### Adjusting biaxial strain in the (001) plane to obtain a given band gap for Hf5GeN8 (I-4)

At which biaxial strain in the (001) plane does the band gap of Hf5GeN8 (I-4) come to 1.829 eV, within 0.007 eV? I settle this with PBE calculations in VASP 6.6.1. The protocol allows runs at -2, -1, 0, +1 and +2 % and at no other settings.

I begin with a run at 0 % and obtain 1.782 eV. The value is too low, but I do not yet know the direction. At −1 %, I obtain 1.728 eV. From a straight line through the last two results, I expect the target near +0.9 %. At +1 %, the nearest setting I can use, the result is 1.829 eV. That meets the target of 1.829 eV within the tolerance, and the search ends after three runs.